### Tuning of the band gap of BiO2 (C2/c) by biaxial strain in the (100) plane

For BiO2 (C2/c), the biaxial strain in the (100) plane giving a band gap of 1.23 eV within 0.01 eV is located with PBEsol calculations in GPAW 26.7.0. Calculations can be carried out only at -3, -1.5, 0, +1.5 and +3 %.

The calculation at 0 % yields 1.16 eV. Since the result is too low and one run does not show the direction, -3 % is tried next. The result is 1.30 eV. From a straight line through the last two results, the target is expected at about -1.5 %. The run at -1.5 %, the nearest possible, gives 1.23 eV. The target of 1.23 eV is thus met within the tolerance, and the search is concluded after three runs.